The question in this part is which of 9 crystals of space group C2 has a minimum direct gap of 4.15 eV, within 0.10 eV, where the minimum direct gap is calculated for one candidate at a time with PW91 in VASP 6.6.1. The geometries were not relaxed as part of these calculations, but had been relaxed beforehand with PBE. Since the mean atomic mass is already available for every candidate, it is given in the following table.

```
candidate   mean atomic mass (u)
Cu4SiCO6                   32.52
CdHg5Te6                  156.75
Si9Ge5                     43.99
Ge6Te3Se2S                 84.05
CdHg5S6                   108.98
Si2SnCO8                   26.24
TiSi2O6                    22.23
TiSi2CO8                   20.34
Si2GeCO8                   22.40
```

For crystals of space group C2, earlier results indicate that a higher mean atomic mass usually goes together with a smaller minimum direct gap. This helped in deciding which candidate to try. The search begins with Cu4SiCO6, for which the calculation gives 1.51 eV. This is too low, so the next candidate should have a lower mean atomic mass: TiSi2O6, with a mean atomic mass of 22.23 u, which gives 4.17 eV. This meets the target of 4.15 eV within the tolerance, so the search ends with this crystal after two runs.